Here we search for one setting. What strain along the line at right angles to a shortest lattice vector under uniaxial stress brings the band gap of WMoS4 (single layer) to 1.658 eV? We accept any result within 0.010 eV. The runs use tblite with GFN1-xTB. Our choice is limited to -1.5, -0.75, 0, +0.75 and +1.5 %. Any other setting is outside what we can compute.

We begin with a run at 0 %. It returns 1.692 eV. The result lies above the target. One run gives no direction, so we test +1.5 %. That gives 1.567 eV.

Fit a straight line to the last two points. The target falls at roughly +0.41 %. So we run at +0.75 %, the nearest setting. We get 1.629 eV. So the available settings are not fine enough. The target of 1.658 eV falls between the results for 0 % and +0.75 %, two neighbours, and both miss. The closer result is for +0.75 %: 1.629 eV. A linear estimate places the target at about +0.40 %.